Calculations with PBE in VASP 6.6.1 are made one candidate at a time, to find which of 13 crystals of three elements has a transverse speed of sound of 1.60 km/s, within 0.10 km/s. Already on hand for all candidates is the mean atomic mass, given below.

| candidate | structure | mean atomic mass (u) |
|---|---|---|
| HfSiO4 | Cmmm | 45.1 |
| In4Sb3P | P-43m | 106.9 |
| Ga3AlN4 | P3m1 | 36.5 |
| YNbO4 | Cmmm | 41.0 |
| AlAsO3 | R3m | 30.0 |
| Al4As3P | P-43m | 45.5 |
| Na2CdGe | F-43m | 57.8 |
| BaSr3F8 | Pm-3m | 46.0 |
| HfWO4 | P2_1 | 71.1 |
| LiBiTe2 | R-3m | 117.8 |
| WMoN2 | Pmm2 | 77.0 |
| NaNbO3 | cubic perovskite | 32.8 |
| Cu3I2Br | Imm2 | 87.4 |

Guided by earlier results for crystals of three elements, the search relies on the finding that those with a higher mean atomic mass mostly show a lower transverse speed of sound.

First up is YNbO4, with a result of 3.88 km/s. Too high, then. Next is In4Sb3P, whose mean atomic mass of 106.9 u is higher, and it yields 1.98 km/s. Since the value is above the target, LiBiTe2 follows, its mean atomic mass of 117.8 u being higher. It returns 1.65 km/s. That meets the target: LiBiTe2 gives 1.65 km/s, after three runs in all.